Number of layers as a handle on the ionisation energy of MoSe2 (P6_3/mmc)

Task: find the number of layers at which the ionisation energy of MoSe2 (P6_3/mmc) reaches 5.215 eV, within 0.010 eV. Each trial is an LDA+SOC calculation in GPAW 26.7.0. Before these calculations, the structures had been relaxed with another method, PBE+D3(BJ). Keep in mind that calculations are possible at 1, 2, 3 and 4 layers only.

Starting at 2 layers, the result is 5.295 eV.

This is too high, and a single run does not show which way to go, so a second run is made at 1 layer. It gives 5.461 eV.

Since the last step went the wrong way, we go to 3 layers instead and obtain 5.213 eV.

That is close enough to 5.215 eV to lie within the tolerance, so the search stops after three runs.